Our goal is a mean nearest-neighbour distance of 2.7129 Å for Al2GaIn3Sb6 (Cm), within 0.0010 Å, and the setting we can change is the biaxial strain in the (100) plane. We find it by running PBEsol calculations in VASP. Before we look for an answer, keep in mind that calculations can only be run at a fixed set of settings, namely -0.8, 0, +0.8 and +1.6 %.

We begin at 0 %. This first run gives 2.7005 Å. At this point the result is too low. Here a basic fact helps us: stretching a crystal usually moves its atoms apart. Following it, we choose +1.6 % for the next run and obtain 2.7133 Å. This is close enough to the target of 2.7129 Å, so the search ends after two runs.